Search over share of S replaced by Te for a wanted volume per atom of Li2S (antifluorite)

What share of S replaced by Te brings the volume per atom of Li2S (antifluorite) to 14.9 Å³, within 0.4 Å³? This was settled by calculations with PBEsol, using VASP 6.6.1. No runs can be made at settings other than 0, 25, 75 and 100 %.

At 100 %, the first run gave 22.3 Å³. Since the first run already used an extreme setting and its value came out too high, the search could only continue in one direction. The next run was made at 25 %, which gave 16.8 Å³. The step brought the value closer, but not close enough, so 0 % was tried next, further in the same direction. It gave 15.1 Å³. This lies within the tolerance, and the search was stopped after three runs.